Searching among crystals that contain tin for a crystal with a prescribed effective electron mass

In this protocol the effective electron mass of 11 crystals that contain tin is calculated one crystal after the other with GLLB-SC in GPAW until one of them reaches 0.556 mₑ within 0.020 mₑ. The crystal structures were taken from an earlier relaxation with PBE.

For each candidate, the minimum direct gap is already known from previous calculations, as the table shows.

| candidate | structure | minimum direct gap (eV) |
|---|---|---|
| Si9SnC2 | P3 | 1.62 |
| MgSn4Se2S3 | Cm | 0.84 |
| SnPbCl4 | R-3m | 5.26 |
| SiSnC2 | R3m | 2.80 |
| HfSnPb2S6 | Pmm2 | 1.61 |
| Ge2SnTe2Se | P3m1 | 0.95 |
| Si2GeSnO8 | P1 | 5.98 |
| BaAg2SnS4 | I222 | 2.02 |
| Si7GeSn2 | Cm | 0.86 |
| Mg6ZnSnSe8 | C2/m | 1.97 |
| BaZr2SnO6 | P4/mmm | 5.25 |

Since earlier results for crystals that contain tin show a larger effective electron mass mostly accompanying a larger minimum direct gap, this relation serves as a guide in the search.

For Mg6ZnSnSe8, with which the search opens, the result is 0.330 mₑ.

This is too low, so the next candidate should have a larger minimum direct gap. We choose SiSnC2, whose minimum direct gap is 2.80 eV, and obtain 0.330 mₑ.

To raise the value toward the target, a crystal with a larger minimum direct gap is chosen next: SnPbCl4, at 5.26 eV, which gives 0.563 mₑ.

The crystal therefore matches the target within the tolerance and is the one the search was looking for.